# The pressure at which LaZn (CsCl type) reaches a target lattice parameter a

The aim is to find the pressure that gives LaZn (CsCl type) a lattice parameter a of 3.575 Å, to within 0.006 Å. We run calculations with PBEsol in VASP 6.6.1 to find it. The runs are limited to 0, 2, 4 and 6 GPa.

At 0 GPa, the first run gives 3.688 Å. The result was too high, so the setting had to change. From physics, pressure usually shortens the lattice parameters. This points to 2 GPa, which gave 3.645 Å. A linear estimate from the last two runs gives about 5.3 GPa. The closest setting we have is 6 GPa. The run there gives 3.574 Å. This is within the tolerance of the target, so the search ends.